Which thickness of a film with (100) faces gives GeO2 (rutile) a band gap of 3.071 eV, within 0.020 eV? We address this with LAK calculations in VASP 6.6.1. The crystal structures were relaxed beforehand with PBE. Calculations are available only at 4.5, 6.7, 9 and 11.2 Å.

The first run, at 11.2 Å, gives 2.655 eV. At the edge of the available range, the first setting gives a value below the target. The search is thus restricted to one side. Setting 9 Å is tried next and yields 2.780 eV. The direction is correct and the distance is not yet sufficient. A run at 6.7 Å returns 2.827 eV. The change moved toward the target but fell short. The next run goes further, to 4.5 Å. This yields 3.082 eV. With this result inside the tolerance, the search stops.

The table below gives every run in chronological order.

| thickness (Å) | band gap (eV) |
|---|---|
| 11.2 | 2.655 |
| 9 | 2.780 |
| 6.7 | 2.827 |
| 4.5 | 3.082 |